The aim is to find the biaxial strain in the (10-10) plane at which the volume per atom of Ge (P6_3/mmc) reaches 24.22 Å³, within 0.07 Å³. Calculations with r2SCAN in the unnamed code answer this. Only the settings 0, +1.2, +2.4 and +3.6 % were available for the runs.

The first run, at 0 %, gives 22.81 Å³.

The value obtained so far is too low. Since stretching a crystal usually gives it more volume, the search moves to +1.2 %. This run gives 23.28 Å³.

Fitting a straight line to the last two runs points to about +3.6 %. We take +3.6 % as the nearest option. The result is 24.21 Å³.

This value meets the target of 24.22 Å³ within the tolerance. The search is complete.